## Adjusting the uniaxial strain along z to give Pb (fcc) a chosen pressure

The question here is at which uniaxial strain along z the pressure of Pb (fcc) reaches 1.3 GPa, within 0.1 GPa. Calculations with PBEsol in the unnamed plane-wave code answer it. Keep in mind that we can only run the calculations at -3, -2.5, -2, -1.5, -1, -0.5, +0.5, +1, +1.5, +2, +2.5 and +3 %, so the answer has to be one of those settings.

A first run at +2.5 % gives −1.1 GPa.

The current result is too low, and stretching a crystal lowers the pressure in it. Putting those two together, the next setting to try was −0.5 %. It gave 0.2 GPa.

If the value changed linearly, the target would be reached near −3.04 %. So the next run is at −3 %, the nearest setting available, giving 1.6 GPa.

Drawing a straight line through the last two results puts the target at roughly −2.46 %. The closest setting I could use is −2.5 %, and it gives 1.3 GPa.

This result is within the tolerance, which ends the search.

Here are the same runs again as a table, in the order they were done.

| strain (%) | pressure (GPa) |
|---|---|
| 2.5 | −1.1 |
| −0.5 | 0.2 |
| −3 | 1.6 |
| −2.5 | 1.3 |